Finding the biaxial strain in the (0001) plane at which GaN (wurtzite) reaches a target minimum direct gap

For GaN (wurtzite), the biaxial strain in the (0001) plane is varied until the minimum direct gap comes to 2.96 eV, within 0.01 eV. The calculations use mBJ in VASP. Geometries were taken from a prior relaxation with PBEsol. Runs are possible at -0.75, 0, +0.75 and +1.5 % only.

A first calculation at 0 % yields 3.11 eV. This is above the target. One run does not show which way to go, so a second run is made at +1.5 %. It gives 2.96 eV. That meets the target of 2.96 eV. Search complete.